# Finding the biaxial strain in the (110) plane that gives SrWO4 (I4_1/a) a desired mean nearest-neighbour distance

The aim here is to find the biaxial strain in the (110) plane at which SrWO4 (I4_1/a) has a mean nearest-neighbour distance of 1.917 Å to within 0.001 Å. We address this with r2SCAN in VASP 6.6.1. Runs are available at -3.6, -2.4, -1.2 and 0 % and at no other settings.

Our first calculation was done at −3.6 %. It yields 1.915 Å. The value so far is too low. Since stretching a crystal usually moves its atoms apart, the next run moved to −2.4 %, which gave 1.917 Å. This is close enough to 1.917 Å to satisfy the tolerance, and the search stops at this point.